We search for the strain along [1-100] under uniaxial stress that gives TaWC2 (P3m1) a Fermi velocity of 3.278 ×10⁵ m/s within 0.030 ×10⁵ m/s. The Fermi velocity is calculated with PBE in VASP. Only the settings -3.6, -2.4, -1.2 and 0 % are available for calculation.

The search starts at 0 %, which gives 3.705 ×10⁵ m/s. A value that is too high at the end of the range leaves only one direction open. This was the case for the first run. The next run used -2.4 %. The calculation gave 3.266 ×10⁵ m/s. The deviation from 3.278 ×10⁵ m/s is within the tolerance. In total, the search took two runs.